# Pressure as a control of the shortest interatomic distance in SiC (P6_3mc)

For SiC (P6_3mc), we seek the pressure giving a shortest interatomic distance of 1.749 Å, with a tolerance of 0.008 Å, from PBEsol calculations carried out in the unnamed code. Calculations are available only at -2, -1, 0, 3, 7, 15, 30, 50, 75 and 100 GPa.

Starting at -1 GPa, we obtain 1.886 Å.

It is known that pressure usually brings the atoms closer together. As the result was too high, the search moved to 15 GPa and obtained 1.846 Å.

Drawing a straight line through the last two results gives about 53.8 GPa for the target. At 50 GPa, the nearest setting available, the result is 1.783 Å.

A straight line through the two most recent points meets the target near 68.9 GPa. The run at 75 GPa, the nearest possible setting, yields 1.749 Å.

With this, the search for 1.749 Å is complete after four runs.